At which strain along [110] under uniaxial stress does the volume per atom of WMoO6 (P4mm) come to 13.772 Å³, within 0.008 Å³? Calculations with PBEsol, run in VASP 6.6.1, are used to find out. The settings open to calculation are limited to -2.4, -1.6, -0.8 and 0 %.

The initial calculation, at 0 %, returns 13.938 Å³.
At this stage the result is too high. It is known that stretching a crystal usually gives it more volume, so the search moved to -1.6 %, which gave 13.824 Å³.
On a linear estimate from the two latest runs, the target lies near -2.33 %. The nearest setting is -2.4 %, giving 13.774 Å³.
As this is within the tolerance around the target, the search ends.

The table below gives every run, in chronological order.

| strain (%) | volume per atom (Å³) |
|---|---|
| 0 | 13.938 |
| -1.6 | 13.824 |
| -2.4 | 13.774 |